The band gap of CdTe (wurtzite) and the share of Cd replaced by Zn needed to hit the target

The question was what share of Cd replaced by Zn brings the band gap of CdTe (wurtzite) to 0.88 eV, give or take 0.03 eV. I searched for the answer with PBEsol in VASP. Any run I do has to be at one of 0, 12.5, 50, 75 and 100 %, as no other settings are possible.

I began with 12.5 %, which gave 0.72 eV.

The result fell short of the target. I needed a second point to find the direction, so I tried 75 %. That gave 1.06 eV.

A linear estimate from the two latest runs gives about 42 %. The nearest available setting is 50 %, and there the result was 0.87 eV.

That falls within the tolerance, so I did not need further runs. It took three runs in all.